Finding the biaxial strain in the (100) plane that gives SnSiO4 (Pmn2_1) the wanted band gap

For SnSiO4 (Pmn2_1), I look for the biaxial strain in the (100) plane that brings the band gap to 1.87 eV, with a tolerance of 0.02 eV. Each run is an LDA calculation in SIESTA 5.4.2. For this question, I am limited to -0.75, 0, +0.75 and +1.5 %.

The first run, at −0.75 %, gives 2.01 eV. My first run used a setting at the end of the range, and its value came out too high. Only settings on one side remain, so I try 0 % next, which gives 1.88 eV. The result is close enough to the target, so I end the search after two runs.